Among 10 crystals of space group Cmmm that contain fluorine, a crystal with a mean nearest-neighbour distance of 1.969 Å, within 0.010 Å, was sought. The mean nearest-neighbour distance was calculated for one candidate at a time with PET-MAD-S 1.6+D3(BJ) in UPET.

The following table lists the known mean atomic mass of each candidate.

| candidate | mean atomic mass (u) |
|---|---|
| ZnCdF4 | 42.30 |
| SrZnH2F2 | 32.17 |
| TiSnF8 | 31.86 |
| AuSbF4 | 65.79 |
| MgZnH2F2 | 21.62 |
| NbGaF8 | 31.46 |
| AuAsF4 | 57.98 |
| AuPF4 | 50.66 |
| TaBiF8 | 54.19 |
| GaAuF4 | 57.11 |

Within crystals of space group Cmmm that contain fluorine, earlier results link a higher mean atomic mass to a larger mean nearest-neighbour distance in most cases. The candidates were chosen on this basis. The search starts with NbGaF8, which gives 1.849 Å. The result is too low. The next candidate, AuPF4, has a higher mean atomic mass (50.66 u) and gives 1.844 Å. The result for AuPF4 moved away from the target, contrary to the rule of thumb, so the mean atomic mass alone does not determine the outcome. The search was continued. Since the value falls short of the target, AuSbF4 was taken next because of its higher mean atomic mass of 65.79 u. The result is 2.219 Å. Linear estimate: a mean atomic mass of about 55.70 u. Nearest remaining candidate: GaAuF4, with 57.11 u. Result: 1.971 Å. This crystal is the one sought, and the search ends after four runs.